Which of 16 films with (010) faces has an electron affinity of 2.67 eV, within 0.10 eV? Candidates are calculated one by one, using HSE06@PBE in GPAW 26.7.0. Relaxed structures from r2SCAN served as the starting point for these calculations. Earlier calculations give the following values of band gap for the candidates.

| candidate | crystal structure | film | band gap (eV) |
|---|---|---|---|
| TlBS3(010) | P2_1/c | 17.6 Å | 2.723 |
| Zn5HgTe6(010) | Cm | 6.5 Å | 2.220 |
| ZnBeHgTe3(010) | Cm | 4.3 Å | 2.704 |
| Si2SnN4(010) | P2_1/m | 6.1 Å | 1.818 |
| CdP2(010) | Pna2_1 | 11.0 Å | 1.513 |
| CaH2(010) | Pnma | 8.9 Å | 4.222 |
| In4AsP3(010) | Cm | 6.3 Å | 1.811 |
| CdBiS2Br(010) | C2/m | 4.0 Å | 3.318 |
| KClO3(010) | P2_1/m | 16.8 Å | 6.924 |
| CaLiN(010) | Pnma | 3.6 Å | 1.066 |
| Cd2HgSeS2(010) | Cm | 8.3 Å | 2.047 |
| Ta2O5(010) | Cmmm | 6.6 Å | 3.787 |
| Cd3SeS2(010) | Imm2 | 12.6 Å | 2.068 |
| CaCl2(010) | Pnnm | 6.5 Å | 6.685 |
| Ga2InAs3(010) | Cmc2_1 | 7.1 Å | 1.691 |
| GaIn2P3(010) | Imm2 | 12.1 Å | 1.790 |

Past results for films with (010) faces suggest that a larger band gap mostly means a smaller electron affinity, and this is used to guide the search.

The first calculation, for CdP2(010), yields 3.68 eV. The value exceeds the target. We therefore moved to TlBS3(010), whose band gap is larger at 2.723 eV, and obtained 2.62 eV. That identifies the crystal sought. The search is complete after two runs.